**Screening crystals that contain antimony for a target effective electron mass**

This search goes through 15 crystals that contain antimony, one at a time, until one shows an effective electron mass of 0.173 mₑ within 0.010 mₑ. Method: PBE+D4 in CP2K. From earlier calculations, band gap for each candidate is as follows.

\begin{tabular}{lr}
\hline
candidate & band gap (eV) \\
\hline
Al4SbAs2P (Pmm2) & 0.71 \\
Al3InSb2As2 (Amm2) & 0.36 \\
K5BaSrSb3 (I-4m2) & 0.52 \\
Al2GaIn2Sb5 (Cm) & 0.35 \\
Sr2AlSbO6 (Fm-3m) & 1.43 \\
KNa2SbS4 (I-42m) & 1.76 \\
Al4Sb2AsP (Pm) & 0.65 \\
Al2SbAs (P3m1) & 0.34 \\
K5Sr2Sb3 (I4/mmm) & 0.52 \\
K5Ba2Sb3 (I4/mmm) & 0.59 \\
Al6Sb3AsP2 (Pmm2) & 0.87 \\
Al4GaSb5 (Imm2) & 0.97 \\
Al3GaSb2AsP (Pm) & 0.34 \\
Sb4TeSeS2I4 (Pm) & 1.07 \\
Al3GaInSb5 (Cm) & 0.68 \\
\hline
\end{tabular}

Earlier results for crystals that contain antimony show that those with a larger band gap mostly have a larger effective electron mass. This guides the choice.

Starting with Al2GaIn2Sb5: 0.029 mₑ.

That is below the target, so the next candidate should have a larger band gap: Al4Sb2AsP, whose band gap is 0.65 eV. It gives 0.338 mₑ.

Since the value is too high, Al3InSb2As2 is tried next for its smaller band gap of 0.36 eV. It gives 0.078 mₑ.

Since the value is too low, K5BaSrSb3 is tried next for its larger band gap of 0.52 eV. It gives 0.158 mₑ.

To raise the result, the next crystal has a larger band gap: K5Ba2Sb3, at 0.59 eV. Its calculation gives 0.172 mₑ.

The search ends here, with this crystal as the answer.